**Crystals of space group P4/mmm selected by transverse speed of sound**

Among 13 crystals of space group P4/mmm, one with a transverse speed of sound of 3.84 km/s within 0.10 km/s is sought. Candidates are calculated one after another using SevenNet-0 in SevenNet. From earlier calculations, the candidates have the following values of volume per atom.

| candidate | volume per atom (Å³) |
|---|---|
| NaInSe | 33.1 |
| MgZnTe2 | 25.5 |
| CaSnSO2 | 16.7 |
| InAg2Ge | 19.9 |
| YVRu2 | 16.5 |
| NiSiGe | 14.5 |
| MgZnSe2 | 20.3 |
| NaBi | 29.2 |
| NbMoSi4 | 14.3 |
| ZrInCN | 12.9 |
| KHf2BiO6 | 14.0 |
| Mn5Ni4Pt | 13.0 |
| TiNbN2 | 10.4 |

The choice of candidates rests on a trend seen in earlier results for crystals of space group P4/mmm, where a larger volume per atom mostly comes with a lower transverse speed of sound. The first candidate is MgZnTe2, with a transverse speed of sound of 2.03 km/s. A result below the target calls for a crystal with a smaller volume per atom. The next candidate, KHf2BiO6 (14.0 Å³), gives 3.07 km/s. This is too low, so a crystal with a smaller volume per atom is taken next: TiNbN2, whose volume per atom is 10.4 Å³. It gives 3.78 km/s. The calculation for TiNbN2 gives 3.78 km/s, which meets the target of 3.84 km/s. The search required three runs.